We have 12 crystals that contain silicon. We want one with a Debye temperature of 443.64 K, give or take 9.00 K. Each candidate is calculated separately with PET-OMat-S in UPET. We already know the mean nearest-neighbour distance for every candidate from earlier calculations. Here they are.

| candidate | mean nearest-neighbour distance (Å) |
|---|---|
| Ta2SiGe (Pmmm) | 2.6272 |
| Pt3RuSi3Ge (Pm) | 2.4426 |
| Ni2SiGe (P2_1/m) | 2.3171 |
| Si3Sn (P-4m2) | 2.4520 |
| ZnCu2SiSe4 (I-4) | 2.3788 |
| Zr2Hf4TiIrSi8 (Pm) | 2.5562 |
| TiCo2Si2 (I4/mmm) | 2.3398 |
| Co2RuSi6 (P-3m1) | 2.3194 |
| Cr5AlSi4 (P4/mmm) | 2.5094 |
| Si6Ge3C (Cm) | 2.2298 |
| HgPdSi2 (Cmcm) | 2.5715 |
| SiC4 (R-3m) | 1.6102 |

Here is a useful pattern from earlier results. Among crystals that contain silicon, the Debye temperature is mostly lower when the mean nearest-neighbour distance is larger. This guides the search. Let us begin with HgPdSi2. Its Debye temperature is 136.36 K. The target is higher than this. We move to a crystal with a smaller mean nearest-neighbour distance. That is Co2RuSi6, at 2.3194 Å. The result is 444.70 K. This is the crystal we were looking for. The search stops here.